Calculations with PBEsol, performed in the unnamed code, are used to find the biaxial strain in the (10-10) plane that brings the volume per atom of LaYO3 (P-3m1) to 14.73 Å³ within 0.01 Å³. Runs are possible at -0.5, 0, +0.5 and +1 % only, and no other settings were considered.

The initial run is performed at 0 % and gives 14.62 Å³. It is known that stretching a crystal usually gives it more volume. With the value so far too low, +1 % was therefore calculated next, giving 14.73 Å³. The target value, 14.73 Å³, is thus reached within the tolerance, and the search was stopped.